### Finding the share of Zr replaced by Hf at which ZrS2 (Pca2_1) reaches a target volume per atom

At what share of Zr replaced by Hf does ZrS2 (Pca2_1) reach a volume per atom of 19.35 Å³, within 0.02 Å³? Calculations with PBEsol in the unnamed plane-wave code can answer that, as follows. The set of settings is fixed at 0, 25, 50, 75 and 100 %, and runs outside that set are not possible.

Starting at 100 %, the calculation gives 19.14 Å³. The first run used a setting at one end of the range, and its value came out too low. That leaves only the settings on one side, so the next run uses 50 %. It gives 19.29 Å³. Drawing a straight line through the last two points puts the target near 30 %. I used 25 %, the closest available setting, and got 19.36 Å³. This result is close enough to 19.35 Å³, and the search ends after three runs.